Target: a refractive index of 2.255, within 0.040, among 9 crystals that contain tellurium. Each candidate is calculated in turn with PBEsol in VASP.

Values of minimum direct gap from earlier calculations are given for each candidate in the table below.

| candidate | structure | minimum direct gap (eV) |
|---|---|---|
| Mg6TeSeO12 | R-3 | 2.84 |
| MgPbTeSe | P3m1 | 1.36 |
| Y2TeO2 | I4/mmm | 2.22 |
| K2Te | antifluorite | 2.22 |
| Mg4TeS3 | Cm | 1.85 |
| K3NaTe2O6 | P-3 | 3.77 |
| LiInTe2 | I-42d | 1.46 |
| La4TeSO4 | Cmmm | 2.40 |
| Mg2AlCuTe4 | I-42m | 1.43 |

The choice was guided by earlier results for crystals that contain tellurium: where the minimum direct gap is larger, the refractive index is mostly lower. The first candidate is Mg6TeSeO12, with a refractive index of 1.846. Since the last value falls short of the target, a candidate with a smaller minimum direct gap is chosen. Y2TeO2 (2.22 eV) gives 2.714. A straight line through the last two results puts the target at a minimum direct gap of about 2.55 eV. Of those left, La4TeSO4 comes nearest (2.40 eV) and gives 2.527. Between 2.40 eV and 2.84 eV is where the minimum direct gap of the wanted crystal is expected to lie, according to the results obtained and the rule followed. No untried candidate is found there, so the search is ended without a match. Of the crystals computed, La4TeSO4 came closest, at 2.527. In total, three runs were made.